This search targets a volume per atom of 22.3 Å³ (within 0.1 Å³) for Ge (P6_3/mmc) by varying the biaxial strain in the (0001) plane. All runs use LDA in CP2K. Calculations were feasible at -2.4, -1.2, 0, +1.2 and +2.4 % and at no other setting.

At 0 %, the first calculation yields 21.8 Å³. At this point my result was too low. It is known that stretching a crystal usually gives it more volume, so the next setting I chose was +2.4 %, and it yielded 22.7 Å³.

Following a straight line through the last two runs, the target should lie near +1.3 %. The nearest available setting, +1.2 %, gives 22.3 Å³. This matches the target of 22.3 Å³ within the tolerance, so I stopped the search after three runs.